### Screening of crystals that contain fluorine by band gap

Among 11 crystals that contain fluorine, the aim is to find one whose band gap equals 3.692 eV to within 0.300 eV. Candidates are calculated one after another with PBE+D3(BJ) in VASP. The geometries had been optimized with PBE prior to the calculations reported here. The mean atomic mass of each candidate is already known and is listed below.

```
candidate            mean atomic mass (u)
Ba4HCl4F3 (I-42m)                   62.43
SrClF (P4/nmm)                      47.36
CaF2 (fluorite)                     26.02
Ba2HCl2F (P-4m2)                    60.93
BaSr3Cl4F4 (I4mm)                   51.50
AlF3 (R-3c)                         20.99
Ba4H3Cl4F (I-42m)                   59.43
CsTlBrF2 (Imm2)                     91.04
K2AuF4 (C2/m)                       50.17
Ba2Cd2BiAsF2 (P4mm)                102.67
LiAgF2 (Pmn2_1)                     38.20
```

Among crystals that contain fluorine, a higher mean atomic mass mostly goes with a smaller value of band gap, according to earlier results. The search makes use of this.

Starting with AlF3, the band gap is found to be 7.525 eV. To bring the value down, the next candidate is Ba4H3Cl4F, with a higher mean atomic mass of 59.43 u. Its result is 3.772 eV. This crystal fulfils the condition, which concludes the search.